## Searching among crystals of the NiAs type for a given maximum zone-centre phonon frequency without LO shift

Here the question is which crystal among 15 crystals of the NiAs type reaches a maximum zone-centre phonon frequency without LO shift of 243 cm⁻¹, within 7 cm⁻¹. We calculate the maximum zone-centre phonon frequency without LO shift candidate by candidate with CHGNet 0.3.0 in the chgnet package. Earlier calculations already give the mean nearest-neighbour distance for each candidate, as listed in the following table.

```
candidate,mean nearest-neighbour distance (Å)
AuSn,2.9020
SiC,2.0345
RhSn,2.7054
PbTe,3.2948
PdBi,2.8764
CuSn,2.6341
ZnS,2.5602
IrSn,2.7319
NiAs,2.4478
RhBi,2.7993
CoSn,2.5346
PtBi,2.8775
MnS,2.5810
NbS,2.5540
NiS,2.3722
```

For crystals of the NiAs type, earlier results suggest that a larger mean nearest-neighbour distance mostly goes with a lower maximum zone-centre phonon frequency without LO shift. This trend helps us decide which candidate to try next.

The calculation for NbS, our first candidate, yields 261 cm⁻¹.

Too high. A crystal with a larger mean nearest-neighbour distance should bring us closer, so we try MnS with 2.5810 Å, which gives 179 cm⁻¹.

The result lies below the target. Following the rule of thumb, we pick a crystal whose mean nearest-neighbour distance is smaller, namely ZnS (2.5602 Å), and obtain 242 cm⁻¹.

With this result the search is over, because this crystal is the one being sought.